Locating the shear strain between [110] and [001] at which Sn (I4_1/amd) attains a given mean nearest-neighbour distance

The shear strain between [110] and [001] at which the mean nearest-neighbour distance of Sn (I4_1/amd) attains 3.035 Å, within 0.001 Å, was located by means of r2SCAN calculations in VASP 6.6.1. Runs are available at 0, +2.25, +4.5 and +6.75 % and at no other settings.

The first run was performed at +4.5 % and gave 3.032 Å. The result lies below the target. To establish the trend, a second point was calculated at +6.75 %, giving 3.029 Å. A straight line through the last two points reaches the target at about +2.2 %. The nearest available setting is +2.25 %, which gave 3.035 Å. The result is within the tolerance, and no further runs were needed. In total the search took three runs.